Screening crystals of two elements for a given Young's modulus

The aim of this search is a Young's modulus of 533 GPa within 20 GPa among 9 crystals of two elements. The Young's modulus of each candidate was calculated individually with LDA in CP2K 2026.2. Earlier calculations provide the volume per atom for each candidate, as listed in the following table.

```
candidate           volume per atom (Å³)
InSb (rock salt)                    27.0
Si7Sn (Pm)                          21.0
GeC3 (P-4m2)                         8.3
ZnSe (zinc blende)                  21.8
GeC (rock salt)                      9.9
YBi (rock salt)                     29.2
SiGe9 (R3m)                         21.6
ZrN (rock salt)                     11.6
Si3C5 (P-43m)                        8.9
```

Among crystals of two elements, a larger volume per atom has mostly gone with a lower Young's modulus in earlier results, and I chose candidates accordingly.

The first candidate is GeC, whose Young's modulus comes out as 293 GPa. Since the result falls short of the target, the next candidate has a smaller volume per atom. I took GeC3 (8.3 Å³) and obtained 594 GPa. From a linear estimate based on the last two results, the target corresponds to a volume per atom near 8.6 Å³. The closest remaining candidate is Si3C5, with 8.9 Å³. Its result is 543 GPa. The search therefore ends here, with this crystal as the one sought.